# Finding the biaxial strain in the (001) plane at which LaPd3 (Cu3Au type) reaches a target minimum optical phonon frequency

Here is how I found the biaxial strain in the (001) plane at which LaPd3 (Cu3Au type) has a minimum optical phonon frequency of 85.5 cm⁻¹, to within 0.4 cm⁻¹. All runs were done with r2SCAN in the unnamed code. I should add that I can only run the calculations at -3.6, -2.4, -1.2 and 0 % and at nothing in between.

The first setting was 0 %, with a result of 94.6 cm⁻¹.

Because the run at the end of the range already gave too high a value, the remaining candidates all lay on one side of it. Of those, -1.2 % was next, and it gave 92.0 cm⁻¹.

Drawing a straight line through the last two results puts the target at roughly -4.2 %. The closest setting I could use was -3.6 %, and there the result was 85.7 cm⁻¹.

Since this lies within the tolerance, the search was complete after three runs.